Crystals that contain arsenic and their band gaps: finding a match

The question is which of 10 crystals that contain arsenic has a band gap of 1.28 eV, within 0.08 eV. We calculate the band gap with HSE06+D3(BJ) in VASP, one candidate at a time. Just so it's clear, the relaxation of the structures was done earlier, with PBEsol. For each candidate the mean atomic mass is already available, as listed below.

\begin{tabular}{lrr}
\hline
candidate & structure & mean atomic mass (u) \\
\hline
Ga3AsP2 & Cmc2\_1 & 58 \\
Al2In3SbAs4 & Cm & 82 \\
B2AsN & P-4m2 & 28 \\
Al3InAs4 & P-43m & 62 \\
Ca6Sb2AsN & Fm-3m & 57 \\
Mg3As2 & Pn-3m & 45 \\
Ga3Sb3As4P2 & Cm & 78 \\
Ga2SbAs & P3m1 & 84 \\
GaIn3AsP3 & Amm2 & 73 \\
AlIn2As3 & P-3m1 & 80 \\
\hline
\end{tabular}

For crystals that contain arsenic, the mean atomic mass and the band gap have mostly moved in opposite directions in earlier results: a higher mean atomic mass, a smaller band gap. That tells us where to look next.

We start with AlIn2As3, and its band gap comes out at 0.00 eV. The value is below the target, so we move to Ca6Sb2AsN, with its lower mean atomic mass of 57 u. It gives 1.23 eV. So this crystal is the match, and the search ends after two runs.